We calculate the density of TiAlMoC (P-3m1) with PET-OMat-S in UPET 0.3.1 at several values of the biaxial strain in the (0001) plane, and stop when it reaches 5.469 g/cm³ within 0.010 g/cm³. We restrict the search to 0, +1, +2 and +3 %, since the setup allows runs at these settings only.

Our first run uses 0 % and returns 5.553 g/cm³.

The last run leaves the value too high. It is known that stretching a crystal usually lowers its density. Accordingly, the next run takes +1 %, giving 5.474 g/cm³. This is within the tolerance, so the search ends.